# Finding a wanted elastic constant C13 among crystals of space group P4/mmm

The task is to identify, from 9 crystals of space group P4/mmm, a crystal whose elastic constant C13 equals 59.3 GPa within 2.0 GPa. I proceed candidate by candidate, calculating the elastic constant C13 with PET-MAD-S 1.6 in UPET 0.3.1. For each candidate I already have the formation energy from previous calculations, which the following table lists.

```
candidate  formation energy (eV/atom)
TiNbB2                         −0.535
Cs3Rb2Cl5                      −2.243
Sr2PH                          −0.981
LaSc2S4I                       −2.079
CuGePF                         −0.576
CdHgTeS                        −0.272
GaInSe2                        −0.452
CsSrBrCl2                      −2.555
SrMg2Al                         0.031
```

My choice is guided by earlier results for crystals of space group P4/mmm, in which those with a higher formation energy mostly also show a higher elastic constant C13.

1. The first candidate is TiNbB2, with an elastic constant C13 of 79.1 GPa.
2. Since the value exceeds the target, the next candidate should have a lower formation energy. I chose Sr2PH (−0.981 eV/atom) and obtained 8.6 GPa.
3. A straight line through the last two results puts the target at a formation energy of about −0.660 eV/atom. Of the remaining candidates, CuGePF comes nearest, at −0.576 eV/atom, and it gives 58.5 GPa.

The calculation for CuGePF gives 58.5 GPa, which satisfies the target. I needed three runs in all.